# Finding the biaxial strain in the (001) plane at which Al3In3Sb5As (Pmm2) reaches a chosen volume per atom

To see at which biaxial strain in the (001) plane Al3In3Sb5As (Pmm2) attains a volume per atom of 31.1 Å³, within 0.1 Å³, we run a sequence of calculations with PBEsol in the unnamed code. We should keep in mind that runs can only be made at the following settings: -1, 0, +1 and +2 %.

We begin at 0 % and obtain 30.6 Å³.

The value so far is too low. Since stretching a crystal usually gives it more volume, the next setting should lie on the side this indicates, and so we take +2 %, which gives 31.1 Å³.

The result is close enough to the target of 31.1 Å³, and no further runs are needed.